### The formation energy across crystals that contain palladium and the search for a match

Using N12 in VASP, we went through 12 crystals that contain palladium one candidate at a time, looking for one with a formation energy of -0.551 eV/atom, within 0.030 eV/atom. Earlier calculations give the volume per atom for every candidate, as summarised in the following table.

```
candidate           volume per atom (Å³)
InNiCuPd (Pmmm)                     14.1
SrPdTe (I4_1md)                     26.4
TiNbPd14 (Cmmm)                     14.9
BaPdTe (I4_1md)                     28.6
CaPdTe (I4_1md)                     24.3
InCuPd2 (I4/mmm)                    15.2
NiCuPdSn (Pmmm)                     14.1
BaPdO3 (P6_3/mmc)                   14.6
NiCuPdSb (Pmmm)                     14.2
BaPdS3 (P6_3/mmc)                   22.3
Co3PdSi3Ge (R3)                     11.8
BaPdSe3 (P6_3/mmc)                  25.1
```

We are guided by earlier results for crystals that contain palladium, in which a larger volume per atom mostly came with a lower formation energy.

1. The first candidate is CaPdTe, with a formation energy of -0.913 eV/atom.
2. Since the value is too low, the next candidate should have a smaller volume per atom. We chose InCuPd2, with 15.2 Å³, and found -0.460 eV/atom.
3. The value lies above the target, so we move to BaPdS3, whose larger volume per atom of 22.3 Å³ should help. It gives -0.812 eV/atom.

Our results, together with the rule that guided the search, narrow the volume per atom of the wanted crystal to a window from 15.2 Å³ to 22.3 Å³. No untried candidate lies in that window, so the search ends here after three runs. The closest result was -0.460 eV/atom for InCuPd2.